Reaching a target band gap in ScAlGaN3 (P3m1) by varying the thickness of a film with (11-20) faces

We want the thickness of a film with (11-20) faces at which ScAlGaN3 (P3m1) has a band gap of 1.11 eV. A deviation of up to 0.03 eV is acceptable. The calculations use PBEsol in CP2K. Structure relaxation was done separately, with PBE. Runs are available only at 4.6, 6.1, 7.6 and 9.2 Å.

The first run, at 7.6 Å, gives 0.84 eV. The value lies below the target. One point does not fix the direction. So we try 6.1 Å next, which gives 0.82 eV. The last step went the wrong way. So the next run is at 9.2 Å, on the other side. It gives 1.11 eV. The result is close enough to 1.11 eV. The search is complete after three runs.